Which of 10 crystals that contain germanium has an effective electron mass of 0.57 mₑ, within 0.02 mₑ? To answer this, we run GLLB-SC calculations in GPAW, one candidate at a time. The crystal structures come from an earlier relaxation with PBEsol. The following table shows the minimum direct gap of the candidates, which earlier calculations provide.

| candidate | structure | minimum direct gap (eV) |
|---|---|---|
| Ge3TeSeS | Cm | 0.67 |
| GeO2 | Ima2 | 6.79 |
| Si2Ge3SnN8 | Pm | 3.85 |
| Si3GeO8 | Cmmm | 6.42 |
| In2SiGeO7 | Cm | 4.99 |
| GeSnTeS | R3m | 0.37 |
| GeO2 | P3_221 | 6.31 |
| ZrGeO4 | I4_1/a | 6.94 |
| Ge2SiN4 | R3m | 3.73 |
| ZnTl2GeSe4 | I-42m | 1.08 |

Among crystals that contain germanium, a larger minimum direct gap mostly goes with a larger effective electron mass, according to earlier results. This guides which candidate I pick next.

1. We start with GeO2 (P3_221), whose effective electron mass comes out at 0.46 mₑ.
2. To raise the result, we look for a crystal with a larger minimum direct gap. ZrGeO4, at 6.94 eV, gives 0.86 mₑ.
3. We fit a straight line to the last two results and obtain a minimum direct gap of about 6.48 eV for the target. The closest remaining candidate, Si3GeO8 with 6.42 eV, gives 0.47 mₑ.
4. From a linear estimate based on the last two results, we expect the target near a minimum direct gap of 6.55 eV. The nearest remaining candidate is GeO2 (Ima2), at 6.79 eV, which yields 0.58 mₑ.

This matches 0.57 mₑ within the tolerance, so the search ends here after four runs.